# Finding the strain along [001] under uniaxial stress that gives Al6CuRu5 (Cmmm) a chosen density

PBEsol calculations in VASP are used to find the strain along [001] under uniaxial stress at which the density of Al6CuRu5 (Cmmm) equals 7.787 g/cm³ to within 0.006 g/cm³. Runs are available at -3.6, -2.4, -1.2 and 0 % and at no other settings.

A first calculation at -2.4 % returns 7.749 g/cm³. The value obtained so far is too low. Since stretching a crystal usually lowers its density, the next run uses -3.6 %, which gives 7.789 g/cm³. This is within the tolerance, so the search is complete.